### The maximum zone-centre phonon frequency without LO shift of crystals of three elements: a screening study

The task is to find, among 11 crystals of three elements, one with a maximum zone-centre phonon frequency without LO shift of 286.3 cm⁻¹, within 20.0 cm⁻¹. Candidates are calculated one after another with PBE in VASP 6.6.1.

Each candidate is listed with its mean atomic mass, which is known beforehand.

\begin{tabular}{lrr}
\hline
candidate & structure & mean atomic mass (u) \\
\hline
In2SbP & R3m & 95.6 \\
TaMo3C4 & Pm-3m & 64.6 \\
GaSbN2 & R3m & 54.9 \\
ZrWGe2 & P-6m2 & 105.1 \\
ScHF2 & P4/mmm & 21.0 \\
Au4SeS & Amm2 & 149.8 \\
TiReSi & P-62m & 87.4 \\
LuSbO4 & P2\_12\_12 & 60.1 \\
Li7Ag2N3 & R-3m & 25.5 \\
ZrNiF6 & Fm-3m & 33.0 \\
Li7Cu2N3 & R-3m & 18.1 \\
\hline
\end{tabular}

For crystals of three elements, earlier results suggest that the maximum zone-centre phonon frequency without LO shift is mostly lower where the mean atomic mass is higher. We use this as a guide.

1. The first candidate is Li7Ag2N3, and its maximum zone-centre phonon frequency without LO shift comes out as 682.9 cm⁻¹.
2. The value is too high. TiReSi, whose mean atomic mass is higher at 87.4 u, comes next and gives 471.7 cm⁻¹.
3. We next take Au4SeS, whose mean atomic mass of 149.8 u is closest to the linear estimate of 141.7 u from the last two results. It gives 289.9 cm⁻¹.

This meets the target: Au4SeS has 289.9 cm⁻¹, found in three runs.